Screening of point defects in crystals that contain germanium for a target maximum gap near the Fermi level

From 16 point defects in crystals that contain germanium, a crystal with a maximum gap near the Fermi level of 1.2 eV, within 0.1 eV, was sought. Each candidate was calculated individually with PBE in CP2K 2026.2. Earlier calculations had given the distance to the site's neighbours of every candidate. These values are collected in the following table.

<table>
<tr><th>candidate</th><th>crystal structure</th><th>defect</th><th>mean distance to neighbours (Å)</th></tr>
<tr><td>GeO2</td><td>P4_2/mnm</td><td>Bi-doped, cell of 24 atoms</td><td>2.163</td></tr>
<tr><td>Si3GeO8</td><td>P2/m</td><td>B-doped, cell of 48 atoms</td><td>1.953</td></tr>
<tr><td>TiSi2GeN4O2</td><td>P1</td><td>25% Cl</td><td>2.321</td></tr>
<tr><td>Si4Ge5Sn</td><td>Cm</td><td>As-doped, cell of 30 atoms</td><td>2.542</td></tr>
<tr><td>SiGeO4</td><td>Cmmm</td><td>Al-doped, +1% biaxial strain in the (001) plane, cell of 24 atoms</td><td>1.893</td></tr>
<tr><td>Ge2SnTe2Se</td><td>P3m1</td><td>S-doped, cell of 24 atoms</td><td>2.539</td></tr>
<tr><td>SiGe5N8</td><td>Pm</td><td>20% Ce</td><td>2.250</td></tr>
<tr><td>Si3Ge</td><td>Cmcm</td><td>4.17% P</td><td>2.396</td></tr>
<tr><td>Si2Ge3</td><td>Cm</td><td>Sb-doped, cell of 30 atoms</td><td>2.652</td></tr>
<tr><td>Si2Ge</td><td>Cm</td><td>B-doped, cell of 24 atoms</td><td>2.127</td></tr>
<tr><td>Si5GeN8</td><td>Pm</td><td>S-doped, cell of 28 atoms</td><td>2.218</td></tr>
<tr><td>ZrPtGe</td><td>half-Heusler</td><td>Lu-doped, cell of 24 atoms</td><td>2.758</td></tr>
<tr><td>SiGe</td><td>Cm</td><td>Sb-doped, cell of 36 atoms</td><td>2.649</td></tr>
<tr><td>Hf2GeSnO8</td><td>Immm</td><td>Ta-doped, cell of 36 atoms</td><td>2.004</td></tr>
<tr><td>Si3Ge3N8</td><td>Pm</td><td>6.25% O</td><td>1.891</td></tr>
<tr><td>GeSn3Te4</td><td>Cm</td><td>25% As, +1.2% biaxial strain in the (10-10) plane</td><td>3.136</td></tr>
</table>

The choice was guided by earlier results for point defects in crystals that contain germanium, in which a larger distance to the site's neighbours mostly went with a smaller maximum gap near the Fermi level. The first candidate was GeSn3Te4 with 25% As, for which the maximum gap near the Fermi level came out as 0.2 eV. The value was below the target. A crystal with a smaller distance to the site's neighbours, Lu-doped ZrPtGe at 2.758 Å, was calculated next and yielded 1.2 eV. This crystal met the requirement, and the search ended after two runs.